# Searching crystals of space group P-6m2 for a target Debye temperature

The search covers 12 crystals of space group P-6m2. The goal is a Debye temperature of 208.5 K, within 20.0 K. One by one, candidates get a MACE-MPA-0 calculation in MACE. Earlier calculations supply one number per candidate: its mean nearest-neighbour distance. The table gives these numbers.

```json
[
  {"candidate": "CrMoP2", "mean nearest-neighbour distance (Å)": 2.378},
  {"candidate": "KCa4AsO3", "mean nearest-neighbour distance (Å)": 2.389},
  {"candidate": "BaLiBi", "mean nearest-neighbour distance (Å)": 3.152},
  {"candidate": "Ti4CrAlN2", "mean nearest-neighbour distance (Å)": 2.254},
  {"candidate": "TaNb4N5", "mean nearest-neighbour distance (Å)": 2.226},
  {"candidate": "NdGaGe", "mean nearest-neighbour distance (Å)": 2.722},
  {"candidate": "Mn4Bi3As", "mean nearest-neighbour distance (Å)": 2.738},
  {"candidate": "Mg2ZnCdAgAu", "mean nearest-neighbour distance (Å)": 2.766},
  {"candidate": "Ru7Si4", "mean nearest-neighbour distance (Å)": 2.417},
  {"candidate": "WMo2N3", "mean nearest-neighbour distance (Å)": 2.173},
  {"candidate": "Cu3Pd3Sn2", "mean nearest-neighbour distance (Å)": 2.724},
  {"candidate": "NiPtIr6", "mean nearest-neighbour distance (Å)": 2.694}
]
```

A rule of thumb guides the next pick. In earlier results for crystals of space group P-6m2, those with a larger mean nearest-neighbour distance mostly have a lower Debye temperature.

We start with BaLiBi. The result is 154.6 K.

To bring the value up, we need a smaller mean nearest-neighbour distance. Mg2ZnCdAgAu has 2.766 Å and gives 193.7 K.

So the search has found its crystal. It took two runs.